One at a time, 14 films that contain gallium are calculated with PBE in GPAW 26.7.0 with local orbitals until one gives an ionisation energy of 5.9 eV within 0.1 eV. All structures had previously been relaxed at the PBEsol level.

Previously calculated values of the band gap for all candidates are collected in the table that follows.

| candidate | crystal structure | film | band gap (eV) |
|---|---|---|---|
| Ga2AsP(11-20) | R3m | 3.9 Å | 1.765 |
| Al2GaAsP2(010) | Imm2 | 17.6 Å | 0.970 |
| Al2GaInP4(010) | Cm | 9.8 Å | 1.060 |
| GaAlN2(11-20) | P3m1 | 6.3 Å | 2.295 |
| Al3Ga2As2P3(010) | Cm | 7.8 Å | 1.228 |
| Al2GaP3(11-20) | P3m1 | 7.7 Å | 1.349 |
| GaTlTe2(101) | I4/mcm | 7.9 Å | 0.851 |
| Ga2SbP(10-10) | – | 8 Å, P at the surface | 0.692 |
| Ga3As2P(100) | Imm2 | 7.9 Å | 1.108 |
| GaSb(10-10) | – | 8 Å, Sb at the surface | 0.580 |
| Al2GaInN4(010) | – | 12 Å, Ga at the surface | 1.363 |
| Al4GaP5(100) | I-4 | 4.3 Å | 0.717 |
| GaCuSe2(110) | I-42d | 5.9 Å | 0.681 |
| Ga2O3(10-11) | R-3c | 4.1 Å | 2.285 |

Guided by earlier results for films that contain gallium, in which a larger band gap mostly accompanies a higher ionisation energy, the search picks candidates accordingly. Starting with Ga2AsP(11-20) yields 5.3 eV. Next is GaAlN2(11-20), whose band gap of 2.295 eV is larger. Its result is 5.9 eV. The result matches the target of 5.9 eV, so this crystal is the one sought.